This search goes through 8 films with (0001) faces that contain tungsten one at a time, calculating the surface energy with PBEsol in GPAW, until one reaches 2.777 J/m² within 0.040 J/m². The mean nearest-neighbour distance of each candidate is known from earlier calculations:

| candidate | crystal structure | film | mean nearest-neighbour distance (Å) |
|---|---|---|---|
| WSi2(0001) | P6_222 | 4.4 Å | 2.530 |
| Nb2WMo2(0001) | R-3m | 9.2 Å | 2.618 |
| ReW4(0001) | R-3m | 13.6 Å | 2.617 |
| Co3W(0001) | P6_3/mmc | 4.0 Å | 2.376 |
| WMo2(0001) | CdI2 type | 10.9 Å | 2.587 |
| W4Mo(0001) | R-3m | 13.7 Å | 2.628 |
| Rh3W(0001) | P6_3/mmc | 8.7 Å | 2.582 |
| Ir3W(0001) | P6_3/mmc | 6.6 Å | 2.640 |

As a guide: in earlier results for films with (0001) faces that contain tungsten, a larger mean nearest-neighbour distance usually came with a higher surface energy.

Starting with Nb2WMo2(0001): 3.512 J/m².

As the result is above the target, the next candidate should have a smaller mean nearest-neighbour distance. WSi2(0001), at 2.530 Å, comes out at 2.340 J/m².

The last two results, joined by a straight line, point to a mean nearest-neighbour distance of about 2.563 Å. Running Rh3W(0001) (2.582 Å), the nearest remaining, gives 2.770 J/m².

This is the crystal we were looking for, so the search stops here.